# Finding the shear strain between [100] and [001] that gives SiGe5N8 (I-4) a target minimum direct gap

To find the shear strain between [100] and [001] that brings the minimum direct gap of SiGe5N8 (I-4) to 1.77 eV (within 0.01 eV), I ran a series of vdW-DF-cx calculations with SIESTA. The crystal structures were relaxed beforehand with PBE, not with the method used for these values. You can't pick an arbitrary value here. Runs are possible only at 0, +2.25, +4.5 and +6.75 %.

The run at 0 % is the starting point, and it yields 2.05 eV. Too high on the first try, and that try was already at one end of the range. So the remaining candidates all lie on one side, and the next run uses +2.25 %, giving 2.01 eV. Right direction, not far enough yet. The run at +6.75 % gives 1.76 eV. That is within the tolerance, so the search stops here.

The table below lists every run from above in the order it was carried out.

```
strain (%)  minimum direct gap (eV)
0                              2.05
2.25                           2.01
6.75                           1.76
```